The maximum zone-centre phonon frequency without LO shift of BaTiO3 (R3m) depends on the strain along [0001] under uniaxial stress. We look for the strain along [0001] under uniaxial stress at which it equals 545.5 cm⁻¹, within 3.0 cm⁻¹. All runs use PBEsol in VASP 6.6.1. The allowed settings are -3, -1.5, 0, +1.5 and +3 %, and no others.

Step 1: run at 0 %. The value is 513.3 cm⁻¹. This is too low. One run alone does not tell us which way to go, so we try +3 %. It gives 546.5 cm⁻¹. The value matches the target within the tolerance. The search is complete after two runs.